The aim is to find the pressure at which CoNi7Si4 (P-3m1) has a lattice parameter c of 9.71 Å, within 0.02 Å. The lattice parameter c is calculated with MACE-MPA-0 in MACE 0.3.16. Runs are possible only at the following settings: 0, 5, 10, 15 and 20 GPa.

Run 1 is made at 5 GPa. Result: 9.88 Å.

The current value is too high. Since pressure usually shortens the lattice parameters, the next run moves to 10 GPa, which gives 9.80 Å.

By a linear estimate through the last two points, the target lies at about 15.6 GPa. The next run uses 15 GPa and yields 9.72 Å.

That lies within the tolerance, so no further run is needed. Total: three runs.